The Fermi velocity of 10 crystals that contain chlorine is to be calculated with AM05 in SIESTA, one candidate at a time, until one meets 6.370 ×10⁵ m/s within 0.200 ×10⁵ m/s. The candidates and their volumes per atom, known from earlier calculations, are listed below.

| candidate | volume per atom (Å³) |
|---|---|
| Ni2NCl (P3m1) | 12.7 |
| CdSnSbCl (Amm2) | 25.6 |
| GeSnSbCl (Amm2) | 25.1 |
| Cu2NCl (P3m1) | 14.2 |
| Co2NCl (P3m1) | 12.2 |
| Cd2SbCl (R-3m) | 26.2 |
| SnPbSbCl (Amm2) | 30.0 |
| Mn2NCl (P3m1) | 12.5 |
| AuSbAsCl (R3m) | 23.8 |
| Cd2PCl (R-3m) | 21.9 |

Earlier results for crystals that contain chlorine show that those with a larger volume per atom mostly have a higher Fermi velocity, and this guided the choice of candidates.

The search starts with SnPbSbCl, for which the Fermi velocity is 7.053 ×10⁵ m/s.

The result is above the target, so Cd2SbCl, with a smaller volume per atom of 26.2 Å³, is calculated next and gives 7.062 ×10⁵ m/s.

Against the rule of thumb, the step to Cd2SbCl moved the result away from the target. The volume per atom is therefore not all that matters, and we carry on. To bring the result down, we choose a crystal with a smaller volume per atom, AuSbAsCl at 23.8 Å³, which gives 4.953 ×10⁵ m/s.

A linear estimate from the last two results places the target near a volume per atom of 25.4 Å³, so we take CdSnSbCl, the closest remaining candidate at 25.6 Å³, which yields 7.565 ×10⁵ m/s.

A straight line through the last two results puts the target at a volume per atom of about 24.8 Å³. Of the remaining candidates, GeSnSbCl comes closest (25.1 Å³), and it gives 6.306 ×10⁵ m/s.

The search thus ends with this crystal as the one that was sought.